Using VASP and PBEsol, we sought the thickness of a film with (11-20) faces at which the ionisation energy of CdTe (wurtzite) comes to 5.478 eV, with a tolerance of 0.008 eV. The calculations are limited to 6.9, 9.2, 11.5 and 13.8 Å.

First result: 5.422 eV, at 9.2 Å. That is too low, and one run does not show which way to go, so a second run follows at 11.5 Å. It gives 5.355 eV.

Wrong direction, so we switch to 6.9 Å on the other side and obtain 5.483 eV. This lies close enough to the target of 5.478 eV, and the search is complete after three runs.

In order of execution, the runs were as follows.

| thickness (Å) | ionisation energy (eV) |
|---|---|
| 9.2 | 5.422 |
| 11.5 | 5.355 |
| 6.9 | 5.483 |